The task is to find the thickness of a film with (001) faces at which GeO2 (rutile) has an ionisation energy of 7.03 eV, within 0.01 eV, using PBE+D3(BJ) calculations in GPAW. Structural relaxation was done beforehand, with PBE. The search is confined to 5.8, 7.3, 8.7 and 10.2 Å, as these are the only settings at which runs can be made.

A first calculation is made at 5.8 Å. It returns 8.06 eV. With the first run at a limit of the range and its value too high, the remaining candidates all lie on one side. Trying 8.7 Å next gives 7.01 eV. The runs at 5.8 Å and 8.7 Å enclose the target, so the search moves to 7.3 Å, between them, where the value is 7.03 eV. Done: 7.3 Å gives 7.03 eV, which meets the target after three runs.

The table below lists every run described above, in the order in which it was made.

| thickness (Å) | ionisation energy (eV) |
|---|---|
| 5.8 | 8.06 |
| 8.7 | 7.01 |
| 7.3 | 7.03 |